Density of crystals of four elements: selection of a candidate

Which of 16 crystals of four elements has a density of 8.2 g/cm³, within 0.2 g/cm³? Candidates are calculated one at a time with MACE-MPA-0 in MACE 0.3.16.

The mean atomic mass of each candidate is already known and is listed below.

```
candidate,structure,mean atomic mass (u)
TiMoCN,P3m1,42.5
ZnCdGe4O10,Amm2,39.3
ZrHf2SiO8,I-42m,50.4
BaSr3Sn4O12,P-42m,53.4
V2CoRhGe2,Pmn2_1,68.2
Ti4CoNi3Si4,Pm,44.9
Ta2VCN2,Amm2,75.5
Ba2YNi4O8,Cmmm,48.4
Li2MoSnO6,R3,32.5
ZrHfTi2O8,C222,41.1
Y4Pt4Ge3Sn,P-43m,122.7
VW2Si5Ge,Cm,70.2
VW3Si4Ge4,Imm2,83.8
ScZn2PN4,I-4,32.8
MnFeNi3Pd3,P4mm,75.8
Al2Ga2AsP3,Cm,45.2
```

The choice was guided by earlier results for crystals of four elements, in which a higher mean atomic mass mostly comes with a higher density.

For the first candidate, Ba2YNi4O8, the result is 5.8 g/cm³. The result is too low, so a crystal with a higher mean atomic mass is chosen next: Ta2VCN2, with 75.5 u. It gives 11.3 g/cm³. A straight line through the last two results puts the target at a mean atomic mass of about 60.2 u. Of the crystals left, BaSr3Sn4O12 comes nearest, at 53.4 u, and gives 6.3 g/cm³. A straight line through the last two results puts the target at a mean atomic mass of about 61.8 u. Of the candidates left, V2CoRhGe2 comes nearest, with 68.2 u, and it gives 8.2 g/cm³. This is the crystal being searched for, and the search ends after four runs.